The biaxial strain in the (001) plane required for a chosen volume per atom in Rb5Br2Cl3 (Immm)

The task is to find the biaxial strain in the (001) plane that puts the volume per atom of Rb5Br2Cl3 (Immm) at 38.959 Å³, with a tolerance of 0.040 Å³. We calculate with MACE-MPA-0, using MACE. The available settings are -0.5, 0, +0.5 and +1 %. There are no runs at any other setting.

We start at +1 %. That gives 39.669 Å³. Current value: too high. The physics says that stretching a crystal usually gives it more volume, so the next setting is +0.5 %, and it yields 39.429 Å³.

On a straight line through the last two results, the target sits at about -0.48 %. At -0.5 %, the nearest setting, we get 38.956 Å³. Inside the tolerance. The search finishes after three runs.